# Thickness of a film with (11-20) faces and the mean nearest-neighbour distance of TaN (WC type): locating a target value

We want the mean nearest-neighbour distance of TaN (WC type) to be 2.1546 Å, within 0.0030 Å. The question is which thickness of a film with (11-20) faces gives this. Calculations with SevenNet-l3i5 in SevenNet answer it. Calculations are available only at 5.9, 7.3, 8.8 and 10.2 Å.

First, a run at 5.9 Å. This gives 2.1139 Å.

Step 2. The value from the first run is too low. That run used an end setting, so all remaining settings lie on one side of it. We take 8.8 Å next. The result is 2.1566 Å. This meets the target of 2.1546 Å within the tolerance. The search took two runs.